# Locating a target effective hole mass among crystals of space group P3m1 that contain sulfur

Which of the 9 crystals of space group P3m1 that contain sulfur reaches an effective hole mass of 0.315 mₑ, within 0.010 mₑ? To answer this, vdW-DF-C09 calculations in SIESTA are run for one candidate at a time. Each candidate's band gap, known from earlier calculations, appears in the following table.

```
candidate,band gap (eV)
Al4Se3S,1.18
ZrHf2Se5S,0.36
In4Se3S,0.31
Al4Te2SeS,0.86
CdZnS2,1.35
ScGe2SbS5,0.63
MgZn2SeS2,1.75
Cd2SeS,0.68
Mg2SeS,2.64
```

The choice draws on earlier results for crystals of space group P3m1 that contain sulfur: those with a larger band gap mostly show a larger effective hole mass.

The first candidate is Al4Se3S, with an effective hole mass of 0.422 mₑ. Since the result is above the target, the next candidate has a smaller band gap. The choice is Cd2SeS (0.68 eV), which gives 0.302 mₑ. This is too low, so a crystal with a larger band gap is next: Al4Te2SeS, with 0.86 eV. It gives 0.319 mₑ. With this result, the crystal sought has been found.